**Searching crystals that contain tantalum for a crystal with a given Debye temperature**

Among 12 crystals that contain tantalum, the search looks for one with a Debye temperature of 459 K, within 10 K. Each candidate is calculated separately with HSE06 in the unnamed code. The known mean atomic mass of the candidates is as follows.

| candidate | structure | mean atomic mass (u) |
|---|---|---|
| TaNbIn2O8 | P2 | 52.6 |
| TaCu2 | P6/mmm | 102.7 |
| TaC | rock salt | 96.5 |
| La2TaN3O | Immm | 73.8 |
| TaAl10W | P312 | 52.9 |
| TaWMo2N4 | Amm2 | 76.6 |
| Ta3Pt | Pm-3n | 184.5 |
| Y2TaAs3O | Immm | 85.6 |
| ZrTaC2 | P-3m1 | 74.0 |
| HfTaAl4 | F-43m | 77.9 |
| TaNb2Mo3 | P4/mmm | 109.1 |
| HfTa2SiC4 | P3m1 | 77.1 |

Earlier results for crystals that contain tantalum show that those with a higher mean atomic mass mostly have a lower Debye temperature. The search uses this to choose the next candidate.

First calculated is TaAl10W. Its Debye temperature comes out as 554 K. With the value too high, HfTaAl4 follows, with a higher mean atomic mass of 77.9 u. It yields 454 K. The result is close enough to the target, and the search stops at this crystal.